Screening of crystals of three elements for a target maximum zone-centre phonon frequency without LO shift

Which of 10 crystals of three elements has a maximum zone-centre phonon frequency without LO shift of 410 cm⁻¹ within 9 cm⁻¹? Candidates are calculated one after the other with MACE-MPA-0 in MACE.

Values of mean nearest-neighbour distance for each candidate, from earlier calculations, are listed below.

\begin{tabular}{lrr}
\hline
candidate & structure & mean nearest-neighbour distance (Å) \\
\hline
Ru2GeO & P-6m2 & 2.38 \\
MgMn5Ir2 & Amm2 & 2.63 \\
NiWSi2 & P4/mmm & 2.55 \\
Ti2Nb3N5 & R-3m & 2.16 \\
NiRu2Si6 & Immm & 2.36 \\
Hf2CO6 & C222 & 1.63 \\
ZrV4N5 & R-3m & 2.08 \\
TaNb3C4 & P-6m2 & 2.12 \\
Zr4PtSi3 & Pm & 2.60 \\
FeNi2Pt2 & R-3m & 2.56 \\
\hline
\end{tabular}

Among crystals of three elements, a larger mean nearest-neighbour distance has mostly been found together with a lower maximum zone-centre phonon frequency without LO shift in earlier results. This trend is used to select candidates. First run: Hf2CO6, with a maximum zone-centre phonon frequency without LO shift of 995 cm⁻¹. Above target. Next is NiWSi2, with a larger mean nearest-neighbour distance (2.55 Å). Result: 301 cm⁻¹. Fitting a straight line to the last two points, the target corresponds to a mean nearest-neighbour distance near 2.41 Å. Ru2GeO, at 2.38 Å, is the nearest candidate left and yields 378 cm⁻¹. From a straight line through the two most recent results, the target lies at a mean nearest-neighbour distance of about 2.31 Å. The next run is therefore NiRu2Si6 (mean nearest-neighbour distance 2.36 Å), giving 413 cm⁻¹. This crystal is the one sought, and the search ends.